Selecting from crystals of space group P3m1 that contain bismuth by basal-plane Drude plasma energy

This section looks for a crystal among 10 crystals of space group P3m1 that contain bismuth whose basal-plane Drude plasma energy is 5.3 eV, within 0.1 eV. Candidates are calculated one after another with PBEsol in VASP.

Each candidate's volume per atom comes from earlier calculations and is shown in the following table.

| candidate | volume per atom (Å³) |
|---|---|
| CuAuBiSb | 21.90 |
| NiAuSnBi | 20.61 |
| InCuAuBi | 21.39 |
| CoCuSnBi | 18.31 |
| InNi3AuBi | 15.30 |
| InNi3PdBi | 14.77 |
| AuPdSnBi | 22.33 |
| InNi3AgBi | 15.27 |
| CuAuSnBi | 21.73 |
| CuAgPdBi | 18.39 |

Among crystals of space group P3m1 that contain bismuth, a larger volume per atom has mostly gone with a higher basal-plane Drude plasma energy in earlier results, and the search uses this as a guide.

1. First in line is InNi3PdBi, with a basal-plane Drude plasma energy of 5.0 eV.
2. With the result too low, InNi3AuBi follows, having a larger volume per atom of 15.30 Å³. It gives 5.0 eV.
3. Since the value is below the target, a candidate with a larger volume per atom is chosen: CoCuSnBi, at 18.31 Å³. Its result is 5.4 eV.

That makes it the crystal sought, and the search stops after three runs.